Finding the biaxial strain in the (100) plane that gives Te4Se5 (P1) a chosen volume per atom

At which biaxial strain in the (100) plane does the volume per atom of Te4Se5 (P1) reach 27.396 Å³, within 0.040 Å³? This is answered by calculations with PBEsol in VASP. The possible settings for a run are limited to -1.5, -0.75, 0, +0.75 and +1.5 %, so the answer has to be found among these values.

At 0 %, the starting point, the calculation gives 27.575 Å³. So far the result is too high. It is known that stretching a crystal usually gives it more volume. The search therefore continues with -0.75 %, and the calculation returns 27.379 Å³.

This value satisfies the tolerance, so the protocol stops at this point. Interpolation between the calculated points suggests that 27.396 Å³ is met exactly at about -0.685 %.